Exercise: which of 12 crystals that contain magnesium has an effective electron mass of 0.154 mₑ, within 0.020 mₑ? The effective electron mass is calculated with PBEsol in VASP, one candidate at a time.

Start with what is known. Earlier calculations give the following band gaps for the candidates.

| candidate | structure | band gap (eV) |
|---|---|---|
| MgZn4CdO6 | P3 | 0.83 |
| Mg3As2 | Pn-3m | 0.60 |
| Mg3GaInO6 | R3m | 2.14 |
| MgCuAgSiS4 | I-4 | 1.46 |
| Mg3ZnCd2Te6 | P31m | 1.30 |
| MgGaInSnN4 | Pm | 0.51 |
| Mg3HgF8 | Pmmm | 2.69 |
| Mg5TeSe2S2 | I4mm | 1.26 |
| MgCd5Se4S2 | P3m1 | 0.76 |
| LaYMgO4 | I4mm | 2.70 |
| MgHfZnSnO6 | R3 | 3.07 |
| Mg3CdH8 | Cmmm | 2.11 |

For crystals that contain magnesium, earlier results link the two properties: a larger band gap mostly comes with a larger effective electron mass. This tells us which candidate to try.

The search begins with Mg3GaInO6, which gives 0.288 mₑ. The value exceeds the target. Next is MgCuAgSiS4, with a smaller band gap, namely 1.46 eV. The calculation gives 0.221 mₑ. Fit a straight line to the last two results. The target then lies at a band gap of roughly 0.78 eV. So we take MgCd5Se4S2, whose band gap is 0.76 eV. It gives 0.097 mₑ. The last two results define a straight line. On it, the target falls at a band gap of about 1.08 eV. Mg5TeSe2S2 comes closest, with 1.26 eV, and gives 0.375 mₑ. A straight line through the last two results puts the target at a band gap of about 0.86 eV. Of the crystals left, MgZn4CdO6 comes nearest, with 0.83 eV. It gives 0.158 mₑ. This is the crystal sought. We found it after five runs.